Finding a target minimum direct gap among crystals of space group P-3m1

Which of 12 crystals of space group P-3m1 has a minimum direct gap of 0.793 eV, within 0.100 eV? We calculate the minimum direct gap for one candidate at a time, with PBE in VASP 6.6.1. Below is the formation energy of each candidate, as found in earlier calculations.

| candidate | formation energy (eV/atom) |
|---|---|
| LaYGa2O6 | -2.6541 |
| CsLiI2 | -1.3929 |
| HfTi2Pb3O9 | -2.3890 |
| Cs4NbBiCl12 | -1.6161 |
| Sr2MgNb2PbO9 | -2.6769 |
| Mg3As2 | -0.6117 |
| Zr2HfO6 | -3.4187 |
| Sr2ZrSnS6 | -1.2815 |
| AlGa2InO6 | -1.9571 |
| CsCu3O2 | -0.7534 |
| Ca2PbBr6 | -1.6997 |
| Ge2PbTe3 | -0.1671 |

Earlier results for crystals of space group P-3m1 show a pattern. Those with a higher formation energy mostly have a smaller minimum direct gap. We use this to choose the next candidate. Our first choice is Ca2PbBr6. The calculated minimum direct gap is 3.401 eV. The value is above the target. Next comes Ge2PbTe3, whose formation energy is higher at -0.1671 eV/atom. The result is 0.592 eV. The straight line through the last two results reaches the target at a formation energy of about -0.2768 eV/atom, and Mg3As2 (-0.6117 eV/atom) is closest among those left. It gives 0.852 eV. It is within the tolerance, so the search ends with this crystal.